Searching crystals of 5 elements for a crystal of given band gap

Goal: find, among 11 crystals of 5 elements, one with a band gap of 0.4 eV (±0.1 eV). Each candidate is calculated in turn with LDA in the unnamed code.

Previous calculations provide the mean nearest-neighbour distance for each candidate, listed below.

| candidate | mean nearest-neighbour distance (Å) |
|---|---|
| Cs2TiI4BrCl (Cm) | 2.8352 |
| LaTiAlPbO6 (F-43m) | 2.0486 |
| Sr5CaGeSnO2 (Amm2) | 2.6198 |
| MgCd2Hg2Te3S2 (Cm) | 2.5959 |
| Ge2Pb2Te3SeS2 (Cm) | 2.6012 |
| SrCaTi4Sn2O12 (I4/mmm) | 2.0597 |
| TaMo2SnSe4S4 (P3m1) | 2.4907 |
| Cs2TiIBrCl4 (I4mm) | 2.6553 |
| SrCaNb4Sn2O12 (I4/mmm) | 2.1235 |
| Ba2SrCaTi4O12 (I4/mmm) | 2.0866 |
| LaNbSiGeO8 (I-4m2) | 1.7733 |

Going by past results for crystals of 5 elements, those with a larger mean nearest-neighbour distance mostly show a smaller band gap, and the candidate is chosen accordingly. The first candidate is LaTiAlPbO6, with a band gap of 2.5 eV. Above the target. A larger mean nearest-neighbour distance is tried with Cs2TiIBrCl4 (2.6553 Å), which gives 1.1 eV. Since the value is too high, the next candidate is Cs2TiI4BrCl, whose mean nearest-neighbour distance is larger (2.8352 Å). Result: 0.5 eV. So this one matches 0.4 eV, and the search ends here.